Strain normal to the plane of SnO (P4/nmm) as a function of biaxial strain in the (001) plane

Task: find the biaxial strain in the (001) plane that brings the strain normal to the plane of SnO (P4/nmm) to 1.52 % (tolerance 0.20 %). Method: PBE+D3(BJ), program: VASP 6.6.1. Admissible settings: -2.4, -1.2, +1.2 and +2.4 %. No intermediate values can be computed.

At +2.4 %, the first run yields -1.77 %. With the value too low, the next setting is chosen on the side indicated by physics: a crystal that is stretched in a plane usually gets thinner across it. This gives +1.2 %, with the result -0.82 %. A line through the last two points meets the target at about -1.8 %. The run at -1.2 %, the nearest setting, yields 0.68 %. The linear estimate from the last two runs is about -2.5 %. The next run is at the nearest setting, -2.4 %, and gives 1.42 %. This meets the target 1.52 % within the tolerance. The search ends, having taken four runs.

All runs are summarised below, in the order of execution.

```
strain (%)  normal strain (%)
2.4                     -1.77
1.2                     -0.82
-1.2                     0.68
-2.4                     1.42
```